## Which of the point defects in crystals that contain arsenic has the target change in volume per atom?

We look for a crystal with a change in volume per atom of 2.1 %, give or take 0.1 %, among 10 point defects in crystals that contain arsenic. The change in volume per atom is computed for one candidate after another, with r2SCAN+D4 in the unnamed code.

From earlier calculations, the distance to the site's neighbours is already known for every candidate:

<table>
<tr><th>candidate</th><th>crystal structure</th><th>defect</th><th>mean distance to neighbours (Å)</th></tr>
<tr><td>Ga7As3P4</td><td>R3</td><td>Zn-doped, cell of 28 atoms</td><td>2.379</td></tr>
<tr><td>ZnInAsSe</td><td>R3m</td><td>Ga-doped, cell of 28 atoms</td><td>2.610</td></tr>
<tr><td>Al2In2SbAs3</td><td>Pmm2</td><td>Te-doped, cell of 32 atoms</td><td>2.813</td></tr>
<tr><td>InAs</td><td>Imm2</td><td>Si-doped, +2.25% biaxial strain in the (110) plane, cell of 32 atoms</td><td>2.452</td></tr>
<tr><td>Al4SbAs2P</td><td>P-42m</td><td>Se-doped, cell of 64 atoms</td><td>2.571</td></tr>
<tr><td>AlIn4As2P3</td><td>R3m</td><td>Si-doped, cell of 30 atoms</td><td>2.541</td></tr>
<tr><td>Mg2Si2AsP3</td><td>C2</td><td>16.7% S</td><td>2.486</td></tr>
<tr><td>AlGaBAs3</td><td>P3m1</td><td>Zn-doped, cell of 54 atoms</td><td>2.375</td></tr>
<tr><td>Zn2AsHO5</td><td>P-1</td><td>Si-doped, cell of 36 atoms</td><td>1.630</td></tr>
<tr><td>In6SbAs5</td><td>Pm</td><td>16.7% Cd</td><td>2.637</td></tr>
</table>

Among point defects in crystals that contain arsenic, a larger distance to the site's neighbours has mostly gone with a larger change in volume per atom in earlier results. We use that to guide the choice.

First up is Zn-doped Ga7As3P4, with a change in volume per atom of -0.3 %.

Below the target. Te-doped Al2In2SbAs3 has a larger distance to the site's neighbours, 2.813 Å, and gives 2.2 %.

This is the crystal we were looking for, so the search stops here.